Finding the pressure that gives RbI (rock salt) a target band gap

Goal: a band gap of 4.459 eV for RbI (rock salt), within 0.010 eV, by varying the pressure. All runs use r2SCAN in GPAW. The available settings are 0, 0.5, 1 and 1.5 GPa. Runs at other settings are not possible.

A first run at 1 GPa yields 4.637 eV.

The value is too high. With only one run the direction is unknown, so the next run probes 1.5 GPa and gives 4.712 eV.

A straight line through the last two runs reaches the target at about -0.19 GPa. The nearest available setting, 0 GPa, gives 4.460 eV.

With this result inside the tolerance, the search for 4.459 eV is complete.